Tuning the strain normal to the plane of AlInO3 (Imma) by biaxial strain in the (010) plane

I ask at which biaxial strain in the (010) plane the strain normal to the plane of AlInO3 (Imma) reaches -0.8 %, within 0.2 %, and answer it with PBE calculations in GPAW 26.7.0. The available settings are limited to -2, -1, +1 and +2 %. No other settings can be run.

The first run, at -1 %, gives 0.8 %. The value so far is too high. Since a crystal that is stretched in a plane usually gets thinner across it, I move to +2 %, which gives -1.5 %. From the last two runs, a straight line points to about +1.1 %. At +1 %, the nearest available setting, the result is -0.8 %. This result lies close enough to -0.8 %, and the search ends after three runs.